### The transverse speed of sound of crystals of space group Imma: a search for a given value

Among 10 crystals of space group Imma, a crystal with a transverse speed of sound of 1.840 km/s within 0.100 km/s is sought. The candidates are calculated one after another with PBEsol in the unnamed plane-wave code.

For each candidate, the volume per atom obtained in earlier calculations is given in the table below.

```
candidate  volume per atom (Å³)
WSnS4                     22.32
LiPTeO6                   11.59
LiTaTeO6                  14.91
Ca3GeS                    27.54
TiMoN                     11.78
ZnAlGaO4                   9.91
PtSnTe4                   30.33
AlCuMo                    13.30
NbCrN2                     9.58
LiInTe2                   26.18
```

For crystals of space group Imma, it is known from earlier results that the transverse speed of sound is mostly lower where the volume per atom is larger. This relation served as a guide in the search. The search is begun with LiTaTeO6, giving 4.051 km/s. This result is too high, so a crystal with a larger volume per atom is taken next: Ca3GeS, with a volume per atom of 27.54 Å³. It gives 2.533 km/s. The value is too high, and PtSnTe4, having a larger volume per atom of 30.33 Å³, is therefore examined. It gives 1.326 km/s. After three runs, the search was concluded without a match. A volume per atom between 27.54 Å³ and 30.33 Å³ is indicated for the sought crystal by the guiding rule and the data collected, but no untried candidate lies within that range. The nearest result was that of PtSnTe4, 1.326 km/s.